**Which of the crystals of three elements has the wanted minimum direct gap**

Goal: among 14 crystals of three elements, find one whose minimum direct gap is 1.804 eV within 0.200 eV. Method: HSE06@PBE calculations in GPAW 26.7.0, one candidate after another. Before these calculations, the structures had been relaxed with PBEsol, which is a different method. Below, the candidates are listed together with their mean atomic mass, which is known beforehand.

| candidate | structure | mean atomic mass (u) |
|---|---|---|
| Rb2IBr | P4/mmm | 94 |
| Mg3ZnO4 | C2/m | 25 |
| Cd2PbS3 | I-4m2 | 88 |
| AgNbO3 | Cmcm | 50 |
| Ga2In3P5 | Imm2 | 64 |
| Zr2SN2 | Immm | 49 |
| MgIn2O4 | Imma | 45 |
| Al4As3P | P3m1 | 45 |
| ZrGe3O8 | C222 | 36 |
| ZnWO4 | F-43m | 52 |
| Be4TeO7 | F-43m | 23 |
| AlAgSe2 | I-42d | 73 |
| Ba2GeTe3 | P-3m1 | 122 |
| ZrHfSe4 | Pmmn | 98 |

For crystals of three elements, earlier results give a useful rule: when the mean atomic mass is higher, the minimum direct gap is mostly smaller. The choice below follows this rule.

1. Candidate 1 is Zr2SN2, with a calculated minimum direct gap of 2.992 eV.
2. The result is above the target. The next choice is a crystal with a higher mean atomic mass: AlAgSe2, at 73 u. It gives 2.201 eV.
3. From the last two results, a straight line points to a mean atomic mass near 85 u. Cd2PbS3 is nearest among those left, with 88 u, and gives 1.948 eV.

This matches the target of 1.804 eV within the tolerance, so this crystal is the one we are looking for.